**Strain along [0001] under uniaxial stress as a control on the volume per atom of TaGaP (P-62m)**

At which strain along [0001] under uniaxial stress does the volume per atom of TaGaP (P-62m) come to 15.869 Å³, within 0.006 Å³? Calculations with MACE-MPA-0 in MACE 0.3.16 are used to answer this. Runs are possible at 0, +0.5, +1 and +1.5 % only, so the answer has to be one of these settings.

Starting at +1.5 %, the calculation gives 15.944 Å³.

So far the result is too high, and because stretching a crystal usually gives it more volume, the search moves to +1 %. There the calculation gives 15.905 Å³.

Drawing a straight line through the last two results puts the target at about +0.54 %. Of the available settings, +0.5 % is nearest, and it gives 15.866 Å³.

That result lies close enough to 15.869 Å³, so no further run is needed.